The biaxial strain in the (11-20) plane at which the maximum zone-centre phonon frequency without LO shift of SiC (P6_3mc) comes to 925 cm⁻¹, within 3 cm⁻¹, is sought. Calculations were performed with PBEsol in VASP. No settings other than -1, 0, +1 and +2 % were considered in the calculations.

At +1 %, the first run yields 885 cm⁻¹.

The result lies below the target. To find the direction, a second run is performed at 0 %, which yields 906 cm⁻¹.

The last two runs, joined by a straight line, place the target at about -0.9 %. At -1 %, the nearest setting available, 926 cm⁻¹ is obtained.

The target 925 cm⁻¹ is thereby reached within the tolerance, and no further runs were made.